Task: tune the biaxial strain in the (110) plane until LiMgN (half-Heusler) has a minimum direct gap of 2.537 eV, within 0.010 eV. All runs are LDA in FLEUR MaX-R8.1. The structures used here were relaxed with PBE first. The available settings are limited to -2.4, -1.6, -0.8 and 0 %, and the answer must be sought among these.

The first run, at 0 %, gives 2.386 eV. First run was at the edge of the available settings, and the value fell short. That leaves only settings on one side to try. Running -0.8 % next: 2.452 eV.

A straight line through the last two runs hits the target at about -1.83 %. The nearest available setting is -1.6 %, which gives 2.512 eV. Right direction, not far enough yet. Next is -2.4 %: 2.567 eV. No setting hits the target. -2.4 % and -1.6 % are neighbours and their results bracket 2.537 eV, yet both miss the tolerance. Best of the two is -1.6 % with 2.512 eV. Interpolating linearly, the target would be reached at about -1.96 %.